## How the strain along [1-100] under uniaxial stress controls the uniaxial stress of Ta2N (P-31m)

Here the task is to find which strain along [1-100] under uniaxial stress gives Ta2N (P-31m) a uniaxial stress of -8.81 GPa, within 0.90 GPa, and r2SCAN+SOC calculations in the unnamed plane-wave code do the work. Now, runs can be done at -2.4, -1.2, +1.2 and +2.4 %, but not at any other setting.

We start at +2.4 %, which gives 8.55 GPa.

What we have so far is too high. Physics helps here: more stretching needs more tensile stress. Following that, the next setting is +1.2 %, and it gives 4.33 GPa.

Following a straight line through the last two results lands us near -2.5 %. Running at the closest setting, -2.4 %, we get -8.84 GPa.

That result is within the tolerance, and the search ends.